Out of 13 crystals of space group Fm-3m we seek one whose bulk modulus is 191 GPa to within 8 GPa, computing the bulk modulus for one candidate at a time with PBEsol in VASP. The following values of volume per atom come from earlier calculations on the candidates.

```
candidate,volume per atom (Å³)
Ca6Sb2AsN,26.5
Na3Bi,27.3
Rb3Bi,44.3
Li3Zn,15.9
LaAl2BiO6,10.7
Rb2ZrCl6,28.6
NbAlPb2O6,12.0
CsLiTa2O6,13.0
K3Bi,39.1
Ba2BiPO6,13.4
Ba2TiTaO6,13.2
Cs3Bi,48.6
Ba6GeSnO2,30.6
```

A guide for the search comes from earlier results for crystals of space group Fm-3m. Within this group, a larger volume per atom mostly goes with a lower bulk modulus.

The first run is for Ba2BiPO6 and gives 151 GPa.

The value is too low. We move to a smaller volume per atom and take LaAl2BiO6 (10.7 Å³), which gives 206 GPa.

From the last two points, a straight line suggests a volume per atom of about 11.4 Å³. Among those left, NbAlPb2O6 is closest at 12.0 Å³. Its result is 186 GPa.

The deviation is within the tolerance. The crystal sought has therefore been found after three runs.